For VWSe2S2 (P-6m2), the biaxial strain in the (0001) plane is sought at which the maximum atomic spin moment comes to 0.68 μB, with a tolerance of 0.01 μB. Each run is a TPSS calculation in VASP 6.6.1. All calculations start from structures relaxed beforehand with PBE+D3(BJ). Calculations are available only at -3, -2, -1 and 0 %.

A first calculation at 0 % yields 0.82 μB. A value that is too high at the extreme setting of the range leaves only one direction open. The search continued with -1 % and obtained 0.76 μB.

From a linear estimate through the last two points, the target lies at about -2.3 %. The next run therefore uses -2 % and gives 0.71 μB. A straight line through the previous two results crosses the target at about -2.6 %. Taking the nearest available setting, -3 %, yields 0.68 μB. The result is close enough to 0.68 μB to lie within the tolerance, so the search stops here.